Finding a target band gap among crystals of space group R32

This entry searches 12 crystals of space group R32 for a band gap of 2.521 eV, within 0.200 eV. Each candidate is calculated in turn with r2SCAN+rVV10 in VASP 6.6.1. The geometries used here come from an earlier relaxation with PBE. The table below gives the known mean atomic mass of every candidate.

```
candidate,mean atomic mass (u)
Ni3S2,48
GeO2,35
SrHfAl2O6,42
SnO2,50
GdYAl2O6,40
TaRu11,108
Li2NbBiO6,41
MgHfAl2O6,35
Ta3Nb3Pb2,154
Al3InO6,29
Ru11Mo,101
CeAl2PbO6,50
```

Earlier results for crystals of space group R32 show that a higher mean atomic mass mostly goes with a smaller band gap. This guides the choice of candidates.

The first candidate is Ru11Mo. Its band gap comes out at 0.000 eV. The result is below the target. The next candidate should have a lower mean atomic mass. SnO2, at 50 u, gives 2.546 eV. This crystal is the one sought. The search ends.